Starting from 9 crystals that contain selenium, candidates were calculated one by one with LDA in Quantum ESPRESSO to find one with a band gap of 2.4 eV, within 0.1 eV. For each candidate, the formation energy from earlier calculations is given here.

```
candidate,formation energy (eV/atom)
AlCu2BSe4 (I-4),-0.3574
YAgSe2 (P3m1),-1.1948
BaFe2Se3 (Cmcm),-0.8726
ZnSe (rock salt),-0.4026
ReMoSe2C2 (P2/m),0.6417
WMoSe4 (P-6m2),-0.6652
MgBeSe2 (P3m1),-0.9220
Mg5SeS4 (I4/mmm),-1.5288
Cd2TeSe (P-4m2),-0.4229
```

In earlier results for crystals that contain selenium, those with a higher formation energy mostly had a smaller band gap, and this trend guided the search.

1. The first calculation, for ReMoSe2C2, gave a band gap of 0.0 eV.
2. Since the value was too low, BaFe2Se3 was calculated next, as its formation energy of -0.8726 eV/atom was lower. The result was 0.0 eV.
3. The value fell short of the target, so the search moved to a lower formation energy, taking Mg5SeS4 (-1.5288 eV/atom). It gave 2.4 eV.

This crystal satisfied the target within the tolerance, and no further candidates were checked.